**Setting the mean nearest-neighbour distance of Zr3HfO8 (Pmm2) by varying the biaxial strain in the (100) plane**

For Zr3HfO8 (Pmm2), we look for the biaxial strain in the (100) plane that brings the mean nearest-neighbour distance to 2.0702 Å, within 0.0001 Å. The runs are done with PBEsol in VASP. Runs can only be done at -2, -1, 0, +1 and +2 %. Nothing in between is available.

The first run, at +2 %, gives 2.0611 Å.

Run 1 was at an end of the available range. The value was too low. The search continues on the one remaining side. Setting 0 % gives 2.0702 Å.

This meets the tolerance, which ends the search after two runs.